The question is at which thickness of a film with (10-10) faces the work function of ScNbInC (P6_3mc) reaches 2.939 eV, within 0.050 eV. This is answered by calculations with PBEsol in SIESTA. Prior to these calculations, the geometries were relaxed using another method, PBE. The available settings are limited to 5.6, 8.4, 11.3 and 14.1 Å.

At 11.3 Å, a value of 2.773 eV is obtained.

As the result is too low and the direction is not yet clear from one point, 14.1 Å was tried as well. This gives 2.694 eV.

The last step went the wrong way, so 5.6 Å, on the other side, is tried next. It gives 3.725 eV.

The target lies between the results at 5.6 Å and 11.3 Å, so 8.4 Å is tried next. It gives 2.908 eV.

With this, the tolerance is satisfied and the search was stopped.